We looked for the pressure at which TaSbCl8 (Cmmm) has a density of 3.90 g/cm³, to within 0.02 g/cm³, using PBE+D3(BJ) in VASP. Only the settings 0, 0.5, 1, 1.5 and 2 GPa were available for the runs.

A first run was made at 0 GPa and gave 3.59 g/cm³. Because pressure raises the density and the last result was too low, the next setting followed directly: 1 GPa. Its run gave 3.80 g/cm³. Drawing a straight line through the last two results put the target near 1.48 GPa. The closest setting we could use was 1.5 GPa. It gave 3.89 g/cm³. With that, the target was met and the search was closed.